Calculations with PBEsol in VASP 6.6.1 are used to find the biaxial strain in the (010) plane at which Zn3Ni10Si3 (Amm2) has a density of 8.18 g/cm³, to within 0.01 g/cm³. The choice is limited to -0.75, 0, +0.75 and +1.5 %, because runs were possible only at these settings.

We start at 0 %, which gives 8.24 g/cm³.

Up to this point the value was too high. It is known that stretching a crystal usually lowers its density, so the search moved to +1.5 % and obtained 8.18 g/cm³.

This is within the tolerance, so the search ended after two runs.